**The maximum atomic spin moment of crystals that contain platinum and the search for a target value**

The question is which of 9 crystals that contain platinum reaches a maximum atomic spin moment of 1.457 μB, with a tolerance of 0.010 μB. PBE+D3(BJ) calculations in GPAW test one candidate at a time. The following values of volume per atom for the candidates come from earlier calculations.

| candidate | volume per atom (Å³) |
|---|---|
| V2Pt2Se7S (P3m1) | 19.7 |
| V2Pt3Se9S (P3m1) | 19.8 |
| VPtTe4 (C2/m) | 24.5 |
| VPt2Te2Se4 (C2/m) | 21.6 |
| VPt2Te6 (C2/m) | 24.5 |
| VPt3Se8 (P2/m) | 20.0 |
| VPtTe4 (P2/m) | 24.6 |
| VPtS4 (P2/m) | 17.4 |
| VPtSe4 (P2/m) | 20.0 |

Within crystals that contain platinum, volume per atom and maximum atomic spin moment mostly rise together in earlier results, with a larger volume per atom giving a larger maximum atomic spin moment. This guides which candidate comes next. Calculated first, VPt2Te2Se4 gives a maximum atomic spin moment of 1.525 μB. Too high, so the search moves to a smaller volume per atom. VPt3Se8, at 20.0 Å³, gives 1.454 μB. This crystal is the one that was looked for, so the search ends here.